Which biaxial strain in the (11-20) plane gives Mg3Zn5O8 (P3m1) the wanted density

Runs with rigid-ion Morse in LAMMPS 22 Jul 2025 determine at which biaxial strain in the (11-20) plane the density of Mg3Zn5O8 (P3m1) equals 4.589 g/cm³, within 0.008 g/cm³. Our setup supports runs at -1, 0, +1 and +2 % only.

The search begins at 0 %, with a result of 4.647 g/cm³. Because stretching a crystal usually lowers its density, a result that is too high points to +2 % as the next setting. That run gives 4.570 g/cm³.

With the target bracketed by 0 % and +2 %, the next setting is +1 %, which gives 4.610 g/cm³. Between +1 % and +2 % there is no further setting, and the target of 4.589 g/cm³ sits between their results. Neither is within the tolerance. The search reports +2 % as the closest, at 4.570 g/cm³, and estimates by a straight line that the target lies near +1.5 %.